# Tuning the Fermi velocity of YMg (CsCl type) by strain along [110] under uniaxial stress

We searched for the strain along [110] under uniaxial stress that brought the Fermi velocity of YMg (CsCl type) to 3.352 ×10⁵ m/s, to within 0.004 ×10⁵ m/s, using r2SCAN calculations in the unnamed code. Only a fixed set of settings was available for the simulations: 0, +0.8, +1.6 and +2.4 %.

A first calculation at 0 % yielded 3.435 ×10⁵ m/s. Since the first run, at one end of the settings, had landed too high, the remaining candidates all lay on one side of it. The calculation at +1.6 % followed and returned 3.382 ×10⁵ m/s. A straight line through the last two runs reached the target at about +2.51 %. The nearest available setting was +2.4 %, which gave 3.350 ×10⁵ m/s. With that, the target of 3.352 ×10⁵ m/s was met, and the search stopped.